### Screening the formation energy of crystals of space group P4/mmm

To find a crystal with a formation energy of -1.185 eV/atom within 0.070 eV/atom among 12 crystals of space group P4/mmm, candidates are calculated one after another with r2SCAN in the unnamed code.

The table gives the known mean atomic mass of every candidate.

| candidate | mean atomic mass (u) |
|---|---|
| Al6Co3PtRu2 | 61.3 |
| CuPbSe2 | 107.2 |
| ZnAg | 86.6 |
| Mn6NiIrN2 | 60.9 |
| CaSn2PbO6 | 58.1 |
| NbMoGe4 | 79.9 |
| Ti2TaNbC4 | 52.2 |
| Mn6NiPtN2 | 61.1 |
| SrZn2Ag | 81.6 |
| GaNi5P | 56.3 |
| Ti2CN | 30.4 |
| YInN2 | 57.9 |

For crystals of space group P4/mmm, earlier results link a higher mean atomic mass with a higher formation energy in most cases, which indicates where to look next.

The first candidate is Mn6NiIrN2, with a formation energy of 0.125 eV/atom. A value that is too high calls for a lower mean atomic mass, so Ti2CN, whose mean atomic mass is 30.4 u, is calculated next, giving -1.536 eV/atom. This is too low, so a crystal with a higher mean atomic mass is next: Ti2TaNbC4, with 52.2 u. It gives -0.932 eV/atom. At this point the search is closed without a result. Its guiding rule and the values obtained so far require mean atomic mass between 30.4 u and 52.2 u. The untried candidates all lie outside this window. The nearest computed value was Ti2TaNbC4's, at -0.932 eV/atom.